Among 14 crystals of three elements, we look for a shear modulus of 35.30 GPa within 5.00 GPa. Candidates are run one after another with PET-OMat-S in UPET.

Below, each candidate is listed with its mean nearest-neighbour distance from earlier calculations.

```
candidate         structure  mean nearest-neighbour distance (Å)
VFe7B4                 Cmm2                               2.1506
Pt6Si2Ge                P-6                               2.4642
YAlPt                 P-62m                               2.7799
ScTiO3     cubic perovskite                               2.0843
Ni2CuSb             Heusler                               2.5894
TaRh6W               P4/mmm                               2.7226
TiAlNi6                Pmm2                               2.5013
CrMoO6               P4/mmm                               1.8798
In4CoCu7              P-3m1                               2.6488
CoNiB                  Fmmm                               2.1199
Ag5AuSn2               Pmm2                               2.9615
Cu6RhIr               P-6m2                               2.5928
TiTaC                  P3m1                               2.1551
TaAlAs                   C2                               2.6459
```

Among crystals of three elements, a larger mean nearest-neighbour distance has mostly gone with a lower shear modulus in earlier results, and the search uses this as a guide.

1. We start with CrMoO6, which gives 84.48 GPa.
2. The value lies above the target. Next is TiTaC, whose mean nearest-neighbour distance of 2.1551 Å is larger, and it gives 83.26 GPa.
3. Above target, so we choose a larger mean nearest-neighbour distance. TiAlNi6 (2.5013 Å) gives 65.82 GPa.
4. Too high. Moving to a larger mean nearest-neighbour distance, we try TaRh6W (2.7226 Å) and get 148.14 GPa.
5. The rule of thumb fails for TaRh6W, whose result moved away from the target. Mean nearest-neighbour distance is not everything, so we keep going. With the result too high, we turn to Ag5AuSn2, which has a larger mean nearest-neighbour distance (2.9615 Å). Result: 14.37 GPa.
6. The value lies below the target. Next is YAlPt, whose mean nearest-neighbour distance of 2.7799 Å is smaller, and it gives 34.46 GPa.

With this result, the crystal that was looked for is found after six runs.